# Locating the pressure at which Si6SnC3 (Cm) attains a given density

The aim here is to find the pressure for which Si6SnC3 (Cm) has a density of 4.13 g/cm³, within 0.01 g/cm³, using PET-MAD-S 1.6 calculations in UPET 0.3.1. Runs are limited to 0, 3, 6 and 9 GPa, and no intermediate settings are available.

Starting at 0 GPa, we obtain 3.88 g/cm³. So far the value is too low. It is known that pressure raises the density. The search therefore moves to 3 GPa, which gives 3.97 g/cm³. A straight line through the last two runs reaches the target at about 8.3 GPa. The nearest available setting is 9 GPa, which gives 4.13 g/cm³. This agrees with the target of 4.13 g/cm³ within the tolerance, and the search ends after three runs.

For reference, every run discussed so far is summarised below, in the order in which it was made.

| pressure (GPa) | density (g/cm³) |
|---|---|
| 0 | 3.88 |
| 3 | 3.97 |
| 9 | 4.13 |